At what share of Si replaced by Ge does the lattice parameter a of W2MoSi6 (C222) come to 4.87 Å, within a tolerance of 0.01 Å? This is settled by calculations at the PBE level in CP2K. Calculations are, however, available only at 0, 33.3, 50, 83.3 and 100 %, so the answer must be drawn from these settings alone.

The first run, at 33.3 %, gives 4.68 Å. The result lies below the target, but one run cannot indicate the direction to move. A second run at 0 % gives 4.61 Å.

The change moved the value away from the target, and 83.3 %, on the opposite side, is tried next. This yields 4.82 Å. The direction was correct and the distance insufficient. A run at 100 %, further along, gives 4.87 Å. This falls within the tolerance, and the search concludes after four runs.